Which of 9 crystals that contain gallium has a band gap of 0.8 eV, within 0.2 eV? The band gap is calculated with LAK in VASP, one candidate at a time. The geometries come from an earlier relaxation with PBE.

Known mean atomic masses of the candidates:

\begin{tabular}{lrr}
\hline
candidate & structure & mean atomic mass (u) \\
\hline
YGa3N4 & P-6m2 & 44 \\
Al2GaN3 & Cm & 28 \\
YGaO3 & R-3c & 41 \\
AlGa2InSb4 & Cm & 96 \\
ScGaBi2O6 & R3 & 63 \\
GaInAsN & R3m & 68 \\
Ga2In2Sb3As & R3m & 101 \\
GaInN2 & F-43m & 53 \\
AlGa3Sb4 & P-43m & 90 \\
\hline
\end{tabular}

Earlier results show a pattern for crystals that contain gallium. Those with a higher mean atomic mass mostly have a smaller band gap, which guides the next pick.

GaInAsN is run first and yields 0.0 eV.

The result falls short, so the search moves to a lower mean atomic mass: GaInN2 (53 u) yields 0.8 eV.

This crystal is the one looked for, found after two runs.